For ZrN (rock salt), the question is which biaxial strain in the (111) plane yields a Fermi velocity of 10.166 ×10⁵ m/s, within 0.010 ×10⁵ m/s. The answer is sought through LAK calculations performed with VASP. Only the settings -2.4, -1.6, -0.8 and 0 % are accessible to the calculations.

The run at -2.4 % returns 10.117 ×10⁵ m/s.
An extreme setting was used for the first run, and the resulting value fell short of the target. The remaining settings all lie on one side of it. Of these, -1.6 % came next and gave 10.146 ×10⁵ m/s.
On a linear estimate from the last two runs, about -1.05 % is required. The run at -0.8 %, closest to this, gives 10.202 ×10⁵ m/s.
No available setting meets the tolerance. The target of 10.166 ×10⁵ m/s lies between the results for -1.6 % and -0.8 %, which are neighbouring settings, yet neither result is close enough. The nearest is -1.6 %, with 10.146 ×10⁵ m/s. Linear interpolation between the two results reaches the target at about -1.31 %.